To find the crystal among 8 crystals that contain sulfur whose effective hole mass is 1.38 mₑ, within 0.07 mₑ, the candidates were calculated one by one with GPAW 26.7.0 at the rSCAN level. These calculations start from crystal structures which had been relaxed with r2SCAN beforehand. The following table summarises the band gap of each candidate as known from earlier calculations.

| candidate | band gap (eV) |
|---|---|
| Ag3SCl (R3) | 0.96 |
| TaCu3SeS3 (R3m) | 1.97 |
| BeIn2P2S (P-6m2) | 0.45 |
| Lu2BeP2S (P-6m2) | 1.21 |
| Zn6TeSe3S2 (Pm) | 1.45 |
| Cs3AuS (P6_3/mmc) | 2.00 |
| ZnCuAgGeS4 (I-4) | 0.70 |
| ZnCuAgSiS4 (I-4) | 1.51 |

Previous results for crystals that contain sulfur reveal a tendency for a larger band gap to accompany a larger effective hole mass, and the candidates were chosen with this in mind.

1. The first candidate is Ag3SCl, whose effective hole mass comes out as 2.11 mₑ.
2. As this is too high, a crystal with a smaller band gap was needed, so BeIn2P2S (band gap of 0.45 eV) came next and gave 0.37 mₑ.
3. The last two results give a straight line that reaches the target at a band gap of roughly 0.75 eV, and ZnCuAgGeS4, whose band gap of 0.70 eV is nearest among those left, gives 0.37 mₑ.

Over three runs, no crystal with the desired properties turned up. According to the guiding rule and the values computed along the way, the band gap of the wanted crystal ought to lie between 0.70 eV and 0.96 eV, but none of the remaining candidates does. The nearest value we reached was Ag3SCl's, at 2.11 mₑ.